The question addressed here is what strain along [001] under uniaxial stress gives RbBr (rock salt) an effective hole mass of 1.450 mₑ, allowing a deviation of 0.007 mₑ. It is answered by calculations with r2SCAN+D3(BJ) in GPAW. Only the following settings can be computed: -3, -2, -1 and 0 %.

Starting at 0 %, the calculation returns 1.465 mₑ. The value from the first run, taken at an end of the range, was too high. Since the search cannot go further in that direction, it proceeds to -2 %, where the value is 1.425 mₑ. From a linear estimate based on the last two runs, about -0.8 % is expected to give the target. The calculation is therefore run at -1 % and returns 1.446 mₑ. The result is within the tolerance, so no further runs are needed. The search required three runs in total.

For reference, the runs are summarised below in the order of their execution.

| strain (%) | hole mass (mₑ) |
|---|---|
| 0 | 1.465 |
| -2 | 1.425 |
| -1 | 1.446 |